Calculations with PBE+D3(BJ) in Quantum ESPRESSO are used to determine the biaxial strain in the (111) plane at which the mean nearest-neighbour distance of MgO (rock salt) equals 2.1043 Å, within a tolerance of 0.0020 Å. Calculations can be carried out only at the following settings: -1, 0, +1 and +2 %.

At -1 %, the calculation yields 2.0934 Å. The value obtained so far is too low. Since stretching a crystal usually moves its atoms apart, the next run uses +1 %, which gives 2.1166 Å.

From the last two runs, a linear estimate gives about -0.1 %. The next run is made at 0 %, the setting closest to it, with the result 2.1050 Å. With this value the target of 2.1043 Å is met within the tolerance, and the search is finished.